The aim is to find the strain along [001] under uniaxial stress that brings the volume per atom of ZrNF (half-Heusler) to 11.838 Å³ with a tolerance of 0.008 Å³. Calculations are carried out at the PET-OMat-S level in UPET 0.3.1. The search is restricted to the discrete settings -1, -0.5, 0, +0.5 and +1 %.

The first calculation, at 0 %, gives 11.760 Å³. The present value is too low. Because stretching a crystal usually gives it more volume, the appropriate next setting is +0.5 %, and this yields 11.798 Å³.

A linear estimate based on the last two runs places the target near +1.03 %. The closest setting available is +1 %, which yields 11.836 Å³. The result agrees with 11.838 Å³ to within the tolerance, so the search ends here, after three runs in total.

A chronological summary of all runs discussed above is provided in the table that follows.

| strain (%) | volume per atom (Å³) |
|---|---|
| 0 | 11.760 |
| 0.5 | 11.798 |
| 1 | 11.836 |